The aim is to find, among 14 crystals that contain gallium, one with an effective hole mass of 1.208 mₑ to within 0.060 mₑ. Candidates are calculated one after another using PBEsol in VASP 6.6.1. Known from earlier calculations, the minimum direct gap of the candidates is as follows.

| candidate | minimum direct gap (eV) |
|---|---|
| Lu4ScAl2GaO12 (R3) | 4.0 |
| Sr6GaP5 (P6_3/mcm) | 1.1 |
| NbGaO4 (I-4m2) | 2.1 |
| AlGa2Sb2P (I-4m2) | 0.5 |
| Al4GaP4N (Imm2) | 0.6 |
| GaP (wurtzite) | 1.3 |
| ZnGa2Te4 (I-4) | 1.1 |
| Li4AlGa3O8 (P1) | 3.6 |
| YSc2Ga3N6 (C2) | 1.7 |
| ScAlGa2O6 (R-3) | 3.8 |
| GaAuSnS4 (I-4) | 0.8 |
| Al4GaAs5 (I-4) | 1.6 |
| YAlGaN3 (C2/m) | 2.2 |
| Ga2InP3 (R3) | 0.9 |

Previous results show a trend within crystals that contain gallium: a larger minimum direct gap mostly goes with a larger effective hole mass. The search uses this to choose.

1. As a starting point, Lu4ScAl2GaO12 is calculated, giving an effective hole mass of 1.753 mₑ.
2. This is too high, so a crystal with a smaller minimum direct gap comes next: Li4AlGa3O8, whose minimum direct gap is 3.6 eV. It gives 1.227 mₑ.

With this value inside the tolerance, the search is complete after two runs.